We want to find the biaxial strain in the (0001) plane at which the density of Ti2CN (R-3m) reaches 5.274 g/cm³, within 0.008 g/cm³. To answer this, we run LDA calculations in Quantum ESPRESSO 7.5. Keep in mind that runs are possible at 0, +0.75, +1.5 and +2.25 % and at no other settings.

A first run at 0 % gives a value of 5.388 g/cm³.

We know that stretching a crystal usually lowers its density. With the current value too high, this points to +1.5 % as the next setting, and the run there gives 5.276 g/cm³. Since this falls within the tolerance, the search ends after two runs.